To find where the volume per atom of Ba2ZrTiO6 (P4/mmm) equals 12.89 Å³ within 0.05 Å³, we vary the pressure and calculate each setting with PBEsol in VASP 6.6.1. We compute this quantity only at 0, 4, 8, 12 and 16 GPa.

We start at 0 GPa and obtain 13.72 Å³. Because pressure lowers the volume per atom and the present value is too high, we choose 4 GPa as the next setting. It gives 13.41 Å³. Drawing a straight line through the two latest results places the target at about 10.7 GPa. At the nearest setting, 12 GPa, we find 12.90 Å³. This run satisfies the tolerance and completes the search.

For reference, the table below gives each run in chronological order.

```
pressure (GPa)  volume per atom (Å³)
0                              13.72
4                              13.41
12                             12.90
```